# CoRh (WC type): finding the biaxial strain in the (10-10) plane that gives the wanted Fermi velocity

I wanted the biaxial strain in the (10-10) plane at which CoRh (WC type) has a Fermi velocity of 3.09 ×10⁵ m/s, to within 0.02 ×10⁵ m/s. To find it, I ran PBEsol in VASP. Runs are possible at -2.4, -1.2, 0, +1.2 and +2.4 % and at no other settings.

I began with +1.2 % and got 3.42 ×10⁵ m/s.

Since the result is too high and I could not yet tell which way to move, I tried -1.2 %: 3.23 ×10⁵ m/s.

A straight line through the last two runs reaches the target at about -3.0 %. The nearest setting available is -2.4 %, which gives 3.09 ×10⁵ m/s.

With 3.09 ×10⁵ m/s at -2.4 %, the target of 3.09 ×10⁵ m/s is met. I needed three runs.